On the choice of biaxial strain in the (0001) plane for a specified in-plane stress in GaAlN2 (P3m1)

Calculations with PET-MAD-S 1.6, carried out in UPET, are used to find the biaxial strain in the (0001) plane at which GaAlN2 (P3m1) has an in-plane stress of -4.92 GPa, to within 0.90 GPa. At settings other than -2, -1, +1 and +2 %, no runs could be done.

The first run, at -2 %, gives -9.49 GPa. It is known that more stretching needs more tensile stress. With the current value too low, the search therefore moves to +1 %, where the result is 4.24 GPa. A linear estimate from the last two results places the target near -1.0 %. The run is made at -1 %, the closest available setting, and yields -4.56 GPa. This result is close enough to the target of -4.92 GPa, so the search stops here, after three runs in total.

The runs are summarized below in the order in which they were performed.

| strain (%) | in-plane stress (GPa) |
|---|---|
| -2 | -9.49 |
| 1 | 4.24 |
| -1 | -4.56 |